**Finding a crystal with a given density among crystals of space group P4/mmm that contain oxygen**

Which of 12 crystals of space group P4/mmm that contain oxygen has a density of 5.39 g/cm³, within 0.10 g/cm³? We calculate the density with r2SCAN in the unnamed code, one candidate at a time.

Before starting, here is the mean atomic mass of every candidate:

```
candidate    mean atomic mass (u)
CsNaNb2O6                   43.77
YBi2BrO4                    81.35
KTi2AlO6                    25.78
Ba2ZrHfO6                   64.04
Ba2ZrTiO6                   50.97
Sr2TiNbO6                   41.20
TiAlBi2O6                   58.88
CsCa2Nb3O10                 40.74
K2OsMoO6                    46.04
Sr2NbSbO6                   48.59
Sr3HfTi2O9                  45.41
Sr2MgTeO6                   42.31
```

Earlier results for crystals of space group P4/mmm that contain oxygen show that those with a higher mean atomic mass mostly have a higher density. We use this to guide the choice.

We start with K2OsMoO6. Its density is 6.44 g/cm³. That is too high, so the next candidate should have a lower mean atomic mass: CsCa2Nb3O10, with 40.74 u. It gives 4.62 g/cm³. A linear estimate gives a mean atomic mass of about 42.98 u for the target. The nearest remaining candidate is Sr2MgTeO6 (42.31 u), which gives 5.53 g/cm³. Too high. Next is Sr2TiNbO6, whose mean atomic mass is lower, at 41.20 u. Its result is 5.44 g/cm³. The result is within the tolerance, and this crystal is the one the search was after.